One at a time, 10 crystals of space group P4/mmm are examined with r2SCAN in the unnamed code to find a crystal whose density comes to 4.169 g/cm³, within 0.200 g/cm³. For each candidate, the mean atomic mass is available in advance, as shown here.

| candidate | mean atomic mass (u) |
|---|---|
| InSb | 118.3 |
| CeCr2B2C | 46.3 |
| ZnCu | 64.5 |
| La2In8Rh | 118.1 |
| KZnF3 | 32.3 |
| NaScSe2 | 56.5 |
| MgSi | 26.2 |
| LuYN2 | 73.0 |
| RbAgBr2 | 88.3 |
| Bi | 209.0 |

For crystals of space group P4/mmm, earlier work suggests a general tendency: where the mean atomic mass is higher, the density is mostly higher as well. The search makes use of this. For Bi, the first crystal examined, the result is 10.066 g/cm³. The last result lies above the target, which points to a crystal with a lower mean atomic mass. LuYN2, at 73.0 u, produces 8.655 g/cm³. Too high, then. Moving to a lower mean atomic mass leads to MgSi (26.2 u), for which the calculation returns 2.506 g/cm³. Linear estimation gives a mean atomic mass of about 38.9 u for the target. Among the candidates left, KZnF3 lies nearest at 32.3 u, and its result is 4.036 g/cm³. This crystal fulfils the requirement, and no further candidates need to be examined.